Which of 9 crystals of space group Pmmn that contain silicon has a density of states near the Fermi level of 0.257 states/eV per atom, within 0.005 states/eV per atom? The density of states near the Fermi level is calculated with r2SCAN in VASP 6.6.1, one candidate at a time.

The table gives the mean nearest-neighbour distance of every candidate from earlier calculations.

| candidate | mean nearest-neighbour distance (Å) |
|---|---|
| Nb2SiC | 2.2466 |
| NiSi | 2.3335 |
| PtSi | 2.4147 |
| PdSi | 2.4482 |
| Hf2SiC | 2.3423 |
| Zr2SiC | 2.3833 |
| NiPdSi2 | 2.3628 |
| CoSi | 2.3316 |
| Ti2SiC | 2.1899 |

Among crystals of space group Pmmn that contain silicon, those with a larger mean nearest-neighbour distance have mostly had a lower density of states near the Fermi level in earlier results, and the search uses this. Zr2SiC is calculated first and gives 0.226 states/eV per atom. The value falls short of the target, so the next candidate has a smaller mean nearest-neighbour distance. NiPdSi2, at 2.3628 Å, gives 0.254 states/eV per atom. This meets the target within the tolerance, so the search ends here with this crystal.